The aim of this search is a surface energy of 1.036 J/m² within 0.030 J/m² among 10 films with (010) faces that contain oxygen. The surface energy of each candidate was calculated individually with PET-MAD-S 1.6 in UPET.

For reference, the candidates and their mean nearest-neighbour distance, known from earlier calculations, are:

| candidate | crystal structure | film | mean nearest-neighbour distance (Å) |
|---|---|---|---|
| NbWO4(010) | Cmmm | 7.0 Å | 1.956 |
| ScIn2Cu3O6(010) | C2/m | 9.8 Å | 1.892 |
| Ba2LaNbO6(010) | C2/m | 12.3 Å | 2.157 |
| HfO2(010) | P2_1/c | 5.2 Å | 1.965 |
| VRuO4(010) | Cmmm | 6.6 Å | 1.829 |
| SiO2(010) | Cc | 4.4 Å | 1.624 |
| V2O5(010) | Pmmn | 11.6 Å | 1.686 |
| HfMoO5(010) | Cm | 3.8 Å | 1.849 |
| SiGeO4(010) | Cc | 4.4 Å | 1.642 |
| NbVO5(010) | Cm | 5.5 Å | 1.731 |

Among films with (010) faces that contain oxygen, a larger mean nearest-neighbour distance has mostly gone with a higher surface energy in earlier results, and I chose candidates accordingly. Starting with HfMoO5(010), I obtain 0.429 J/m². To raise the result, I turned to HfO2(010), which has a larger mean nearest-neighbour distance of 1.965 Å. Its result is 2.771 J/m². The last two results, joined by a straight line, point to a mean nearest-neighbour distance of about 1.879 Å. Among those left, ScIn2Cu3O6(010) is closest, at 1.892 Å. It yields 1.057 J/m². That is within the tolerance of the target, and I stopped the search at this crystal.